This section searches 11 crystals of space group R3m for one with a minimum optical phonon frequency of 89.0 cm⁻¹ within 3.0 cm⁻¹. Each candidate's minimum optical phonon frequency is calculated in turn with PBE, using CP2K 2026.2. The mean nearest-neighbour distance of each candidate is known from earlier calculations and is listed below.

| candidate | mean nearest-neighbour distance (Å) |
|---|---|
| CdSnTeS | 2.89 |
| PbTiO3 | 2.00 |
| KNbSe3 | 2.66 |
| Al2CO | 1.92 |
| ScAuTe2 | 2.79 |
| CaZnAsI | 2.80 |
| Hg4Te3Se | 2.83 |
| SiGe | 2.41 |
| YZnGaO4 | 2.01 |
| BaPbSO | 2.78 |
| AlIn3Sb2P2 | 2.65 |

In earlier work on crystals of space group R3m, those with a larger mean nearest-neighbour distance were mostly found to have a lower minimum optical phonon frequency. Candidates are picked with this in mind.

1. A first calculation, for ScAuTe2, returns 22.8 cm⁻¹.
2. The result lies below the target. The next choice, SiGe, has a smaller mean nearest-neighbour distance of 2.41 Å and gives 88.9 cm⁻¹.

That matches the target of 89.0 cm⁻¹ to within tolerance, so this crystal is the one sought, found after two runs.